**Finding the share of Sn replaced by Zr that gives KLaSn2O6 (P4/mmm) the wanted mean nearest-neighbour distance**

Which share of Sn replaced by Zr gives KLaSn2O6 (P4/mmm) a mean nearest-neighbour distance of 2.2240 Å, within 0.0010 Å? Calculations with PBE in the unnamed code settle this. Only 0, 25, 50, 75 and 100 % are available as settings for the runs.

Our first run uses 25 % and returns 2.2096 Å. The result falls short, and a single run does not tell us which way to move. A run at 0 % gives 2.2092 Å. That step takes us away from the target, so we go the other way, to 75 %, and obtain 2.2245 Å. That is close enough to the target of 2.2240 Å, and the search ends.

Here are all of these runs in one table, in the order we ran them.

| share replaced (%) | mean nearest-neighbour distance (Å) |
|---|---|
| 25 | 2.2096 |
| 0 | 2.2092 |
| 75 | 2.2245 |